The search covers 10 crystals of space group P6_3/mmc. Maximum zone-centre phonon frequency without LO shift is calculated successively with LDA in VASP until a value within 20.0 cm⁻¹ of 275.0 cm⁻¹ is found.

Mean atomic mass is already known for each candidate:

```
candidate  mean atomic mass (u)
ScInO3                    41.55
Al                        26.98
ScInSe3                   79.34
Cu                        63.55
SiGe                      50.36
LiScO2                    20.97
ScInS3                    51.19
AlCuO2                    30.63
GaCuO2                    41.32
Zr2SN2                    48.50
```

The choice of the next candidate follows a trend seen in earlier results for crystals of space group P6_3/mmc: a higher mean atomic mass mostly comes with a lower maximum zone-centre phonon frequency without LO shift.

The first candidate is ScInS3. Its maximum zone-centre phonon frequency without LO shift is 426.0 cm⁻¹. Too high. Next candidate with a higher mean atomic mass: Cu (63.55 u), result 273.6 cm⁻¹. This crystal fits the search, which ends after two runs.